## Locating a crystal with a given band gap among crystals of space group I-4

The task is to find, among 8 crystals of space group I-4, one with a band gap of 2.98 eV within 0.06 eV. Candidates are calculated one after another using PBE in FLEUR MaX-R8.1. The crystal structures had been relaxed with PBEsol before these calculations were carried out.

We already know the mean atomic mass of all the candidates. The values are listed below.

| candidate | mean atomic mass (u) |
|---|---|
| Al2CdS4 | 42 |
| Al4SbAs2P | 51 |
| Ga5Sb4P | 87 |
| AlGaCu2S4 | 44 |
| BaSrZrTiO6 | 46 |
| Ga2CdS4 | 54 |
| SrMgMoPbO6 | 51 |
| Li2AlInSe4 | 59 |

For crystals of space group I-4, previous calculations suggest that as the mean atomic mass rises, the band gap tends to fall. We choose the next candidate on that basis.

The first candidate is AlGaCu2S4, whose band gap comes out at 1.30 eV. This is too low, so the next candidate should have a lower mean atomic mass: Al2CdS4, with 42 u. It gives 2.95 eV. This crystal meets the requirement, so no further candidates need to be checked.